# NaAgCl2 (P4/mmm): volume per atom against biaxial strain in the (110) plane

We look for the biaxial strain in the (110) plane that brings the volume per atom of NaAgCl2 (P4/mmm) to 20.99 Å³. A deviation of 0.03 Å³ is allowed. The method is PBEsol, in VASP 6.6.1. Runs are possible only at 0, +0.8, +1.6 and +2.4 %.

We begin at 0 % and get 20.78 Å³. The value so far is too low. We know that stretching a crystal usually gives it more volume. So the next setting is +1.6 %. It gives 21.18 Å³.

From the last two runs, a straight line puts the target at about +0.84 %. The nearest setting is +0.8 %. There we get 20.98 Å³. This is within the tolerance of the target value. We stop here after three runs.